Using SIESTA with LDA, we search for the biaxial strain in the (100) plane at which the density of NiPtSiGe (Pmn2_1) equals 10.49 g/cm³ within 0.01 g/cm³. The runs are restricted to 0, +0.8, +1.6 and +2.4 %, and no other settings can be used.

At 0 %, the first calculation gives 10.62 g/cm³. Our value is too high. It is known that stretching a crystal usually lowers its density, so the search continues with +0.8 %. This gives 10.56 g/cm³. A linear estimate from the last two runs puts the target at about +1.73 %. The nearest setting we can use is +1.6 %, giving 10.49 g/cm³. The target of 10.49 g/cm³ is met within the tolerance, and the search ends here.

The following table gathers the runs described above, listed in the order they were done.

| strain (%) | density (g/cm³) |
|---|---|
| 0 | 10.62 |
| 0.8 | 10.56 |
| 1.6 | 10.49 |